Finding a crystal with a wanted mean nearest-neighbour distance among crystals of space group P4/mmm

The question was which of 10 crystals of space group P4/mmm has a mean nearest-neighbour distance of 2.769 Å, within 0.030 Å. The mean nearest-neighbour distance had to be calculated with PET-OMAD-S in UPET 0.3.1 for one candidate at a time. The known values of mean atomic mass for the candidates are these:

```json
[
  {"candidate": "Ba2ZrPbO6", "mean atomic mass (u)": 66.9},
  {"candidate": "AlCu", "mean atomic mass (u)": 45.3},
  {"candidate": "NbRh", "mean atomic mass (u)": 97.9},
  {"candidate": "TiGa2Ag", "mean atomic mass (u)": 73.8},
  {"candidate": "In2Pt8As", "mean atomic mass (u)": 169.6},
  {"candidate": "CsSn2PCl6", "mean atomic mass (u)": 61.4},
  {"candidate": "CaCdO2", "mean atomic mass (u)": 46.1},
  {"candidate": "Y2InPdGe4", "mean atomic mass (u)": 86.2},
  {"candidate": "HfAl2SnO6", "mean atomic mass (u)": 44.7},
  {"candidate": "Lu2ScAlO6", "mean atomic mass (u)": 51.8}
]
```

In earlier results for crystals of space group P4/mmm, the mean atomic masses and mean nearest-neighbour distances mostly rise together, a higher mean atomic mass going with a larger mean nearest-neighbour distance. I used this when choosing among the candidates.

The first calculation, for CaCdO2, gave 2.355 Å. That is too low, so I took a crystal with a higher mean atomic mass next: Y2InPdGe4, with a mean atomic mass of 86.2 u. It gave 2.941 Å. Joining the last two results by a straight line suggests a mean atomic mass of about 74.4 u. I took TiGa2Ag (73.8 u), the nearest of those left, and obtained 2.776 Å. This is the crystal I was looking for, so the search ends here.